Runs with MACE-MPA-0 in MACE are used to find the biaxial strain in the (11-20) plane at which the strain normal to the plane of TiSn3S8 (R-3m) equals -0.6 % within 0.1 %. Calculations are available only at the following settings: -2, -1, +1 and +2 %.

The first run, at -2 %, gives 1.4 %. The value so far is too high. Since a crystal that is stretched in a plane usually gets thinner across it, the next run moves to +1 %, which gives -0.6 %. The result is close enough to the target of -0.6 %, and the search stops here.